## Identifying a crystal with a specified mean nearest-neighbour distance among crystals that contain scandium

A search was undertaken among 13 crystals that contain scandium for a mean nearest-neighbour distance of 1.94 Å, within 0.03 Å. Candidates are treated individually, with PBEsol in GPAW 26.7.0. The mean atomic mass of each candidate is already known and is listed in the following table.

| candidate | structure | mean atomic mass (u) |
|---|---|---|
| SrScB4C4 | P4/m | 22.4 |
| Sc2Pt3Si2 | Pbam | 104.5 |
| ScAl4InN6 | Cm | 29.3 |
| ScAgSi | P-62m | 60.3 |
| MgScGaC2 | P-4m2 | 32.6 |
| ScAl2F9 | P4/mmm | 22.5 |
| Li6ScPb | R-3m | 36.7 |
| ScCoO3 | R-3c | 30.4 |
| ScAlO3 | C2/m | 24.0 |
| ScPt2W | Amm2 | 154.7 |
| La2LuScO6 | P-6m2 | 59.4 |
| ScAlInN3 | P4mm | 38.1 |
| ScAlBi2O6 | P4/mmm | 58.6 |

For crystals that contain scandium, a higher mean atomic mass has mostly been accompanied by a larger mean nearest-neighbour distance in earlier results. This relation is used to direct the search.

The search started from ScAlInN3, for which the calculated mean nearest-neighbour distance is 2.14 Å. As the value is too high, the search moved to a lower mean atomic mass, taking SrScB4C4 (22.4 u). The outcome was 1.75 Å. A linear estimate from the last two results suggests a mean atomic mass of roughly 30.0 u. The closest remaining candidate is ScCoO3, with 30.4 u, whose calculation yielded 1.91 Å. As this agrees with the target of 1.94 Å, the crystal in question is the one sought, found after three runs.